**Candidates among crystals of two elements for a required maximum zone-centre phonon frequency without LO shift**

A maximum zone-centre phonon frequency without LO shift of 533 cm⁻¹, within 20 cm⁻¹, was sought among 15 crystals of two elements by calculating one candidate at a time with MS2 in GPAW. The mean nearest-neighbour distance of each candidate, as known from earlier calculations, is listed in the following table.

```
candidate    structure  mean nearest-neighbour distance (Å)
TlCl         rock salt                                3.196
RbH           P6_3/mmc                                2.902
KH           rock salt                                2.814
NbMo         CsCl type                                2.777
TaC          rock salt                                2.224
TlCl         CsCl type                                3.291
ZnSe       zinc blende                                2.448
Li3P          P6_3/mmc                                2.461
RbBr         rock salt                                3.467
HfN          rock salt                                2.254
GaP           wurtzite                                2.376
TaP          rock salt                                2.516
AgBr         rock salt                                2.882
SiC           wurtzite                                1.886
CdS        zinc blende                                2.541
```

For crystals of two elements, earlier results indicate that the maximum zone-centre phonon frequency without LO shift is mostly lower where the mean nearest-neighbour distance is larger. This was taken into account when the candidates were chosen.

The search was begun with RbBr, for which 86 cm⁻¹ was obtained.

Too low a result led to the choice of a crystal with a smaller mean nearest-neighbour distance, namely CdS (2.541 Å), which yielded 232 cm⁻¹.

This result is too low, so a candidate with a smaller mean nearest-neighbour distance was taken next: SiC, with a mean nearest-neighbour distance of 1.886 Å. It gave 845 cm⁻¹.

A straight line through the last two results indicates a mean nearest-neighbour distance near 2.219 Å. Among those left, TaC (2.224 Å) is nearest and gave 570 cm⁻¹.

A straight line through the last two results places the target at a mean nearest-neighbour distance of about 2.269 Å. Of the remaining candidates, HfN comes nearest (2.254 Å), and it gave 517 cm⁻¹.

This crystal was therefore identified as the one sought, after five runs.